### Selecting by band gap from a set of crystals that contain scandium

Calculations with r2SCAN+rVV10 in VASP 6.6.1, one candidate at a time, are used to find which of 12 crystals that contain scandium has a band gap of 2.77 eV, within 0.20 eV. The structures were not relaxed with the same method: that step was done earlier with PBEsol. We already know the mean atomic mass of all candidates:

```
candidate     structure  mean atomic mass (u)
YSc2In2N5          Immm                  47.8
ScBN2               R3m                  20.9
YSc2N3             C2/m                  36.8
ScAg          CsCl type                  76.4
ScAlInN3           P3m1                  38.1
LiSc             P4/mmm                  25.9
Sc3PbB            Pm-3m                  70.6
MgSc4CdO8         F-43m                  31.8
YScTa2Ga4As4       C222                  89.5
ScVB2            P2_1/m                  29.4
SrSc2ZrO6        P4/mmm                  36.5
ScPO4          I4_1/amd                  23.3
```

We can be guided by a trend seen before in crystals that contain scandium: those with a higher mean atomic mass mostly have a smaller band gap.

1. We start with YSc2N3. The calculation gives 0.35 eV.
2. The result is below the target. The next candidate should have a lower mean atomic mass, so we take ScBN2 (20.9 u) and obtain 2.87 eV.

This is within the tolerance: ScBN2 gives 2.87 eV, and we stop after two runs.